The task is to find the pressure at which K2Te (antifluorite) has a lattice parameter a of 7.715 Å, within 0.020 Å. The runs use r2SCAN+D3(BJ) in GPAW 26.7.0. The setting must be one of 0, 1, 2, 3 and 4 GPa, as no other runs are possible.

To begin, 2 GPa is tried, giving 7.822 Å. So far the result is too high, and pressure usually shortens the lattice parameters. This points to 3 GPa as the next setting. It gives 7.722 Å. At 3 GPa the result is 7.722 Å, which meets the target of 7.715 Å. That took two runs in all.